The runs below seek the strain along [001] under uniaxial stress at which NiIrSiGe (Pmc2_1) has a mean nearest-neighbour distance of 2.393 Å, within 0.001 Å. All of them were carried out with PET-OMat-S in UPET. Because runs are possible only at 0, +1.2, +2.4 and +3.6 %, any setting outside this list lies beyond what the data set can address.

A first calculation at 0 % returns 2.384 Å. The result up to here was too low. Given that stretching a crystal usually moves its atoms apart, the appropriate next setting was +1.2 %, and it gave 2.386 Å. Moving in the same direction as before, since the previous step fell short, the next run at +2.4 % yields 2.390 Å. A straight line through the last two runs reaches the target at about +3.3 %. The nearest available setting is +3.6 %, and the run there gives 2.393 Å. That result lies close enough to the target of 2.393 Å, and no further runs were needed.

All of the runs discussed so far are collected in the following table, in the order in which they were made.

| strain (%) | mean nearest-neighbour distance (Å) |
|---|---|
| 0 | 2.384 |
| 1.2 | 2.386 |
| 2.4 | 2.390 |
| 3.6 | 2.393 |